The aim is to find the pressure for which CsLuC2O6 (C2/c) has a volume per atom of 13.2 Å³, with a tolerance of 0.2 Å³. Each run is a calculation with PBE+D3(BJ) in CP2K. Keep in mind that runs exist for 0, 5, 10 and 20 GPa only.

At 10 GPa, the first run gives 12.4 Å³.

The value so far is too low. Since pressure lowers the volume per atom, the next run moves to 0 GPa, which gives 15.4 Å³.

Drawing a straight line through the last two results, we expect the target at about 7.3 GPa. The run at 5 GPa, the nearest setting we can use, gives 13.1 Å³.

This meets the target within the tolerance. In total the search took three runs.

All runs mentioned above appear in the table below, listed in the order in which they were made.

| pressure (GPa) | volume per atom (Å³) |
|---|---|
| 10 | 12.4 |
| 0 | 15.4 |
| 5 | 13.1 |